The aim is to identify, among 12 crystals of space group P3m1, a crystal with a minimum optical phonon frequency of 46 cm⁻¹ within 5 cm⁻¹, calculating the minimum optical phonon frequency of one candidate after another with LDA in SIESTA 5.4.2.

The table below lists the mean nearest-neighbour distance for each candidate, taken from earlier calculations.

```
candidate   mean nearest-neighbour distance (Å)
CdCu3S4                                   2.241
CuAgBr2                                   2.446
Al2InSb2As                                2.615
Zn3SeS2                                   2.310
GaBPN                                     1.767
Zr2SeS3                                   2.558
LiInS2                                    2.377
Cd4TeSe2S                                 2.593
AlGa3SbP3                                 2.388
LiInSe2                                   2.491
HfTiSO                                    2.294
LiInTe2                                   2.689
```

Earlier results for crystals of space group P3m1 show that those with a larger mean nearest-neighbour distance mostly have a lower minimum optical phonon frequency, and this guides the choice of candidates.

The calculation for Cd4TeSe2S, the first candidate, yields a minimum optical phonon frequency of 21 cm⁻¹.

That is too low, so a crystal with a smaller mean nearest-neighbour distance is chosen next: LiInSe2, whose mean nearest-neighbour distance is 2.491 Å. It gives 40 cm⁻¹.

Following a straight line through the last two results, the target should lie at a mean nearest-neighbour distance of about 2.459 Å. The nearest candidate still available is CuAgBr2, with 2.446 Å, and it gives 14 cm⁻¹.

For CuAgBr2 the result departed from the target against expectation, showing that the mean nearest-neighbour distance is only part of the picture. The search carries on from here. To bring the result up, a crystal with a smaller mean nearest-neighbour distance is needed, and Zn3SeS2, with a mean nearest-neighbour distance of 2.310 Å, gives 52 cm⁻¹.

The value is too high, which points to a larger mean nearest-neighbour distance. The next choice, LiInS2 at 2.377 Å, yields 59 cm⁻¹.

The result for LiInS2 moved away from the target, against the rule of thumb, so the mean nearest-neighbour distance is clearly not all that counts. The search continues nonetheless. As the result is too high, the search moves to a larger mean nearest-neighbour distance and takes AlGa3SbP3 (2.388 Å), which comes out at 44 cm⁻¹.

The result lies within the allowed deviation from the target, and this crystal ends the search.